# Reaching a target mean nearest-neighbour distance in Ti2O (CdI2 type) by varying the thickness of a film with (10-10) faces

The aim is to find the thickness of a film with (10-10) faces at which the mean nearest-neighbour distance of Ti2O (CdI2 type) reaches 2.100 Å, within 0.002 Å. Calculations with PBE in the unnamed code are used to answer this. Runs can be performed at 7.7, 10.3, 12.9 and 15.5 Å, and at no settings in between.

We start at 7.7 Å, where the calculation yields 2.061 Å. The opening run sat at one end of the available settings, and the value it produced was too low. The remaining candidates all lie on one side, so 10.3 Å comes next. Its result is 2.079 Å. Moving on in the same direction, the next run at 12.9 Å yields 2.091 Å, as the previous step was not large enough. The result moved toward the target without reaching it, and we continue to 15.5 Å, which yields 2.100 Å. Since this falls within the tolerance, the search is finished.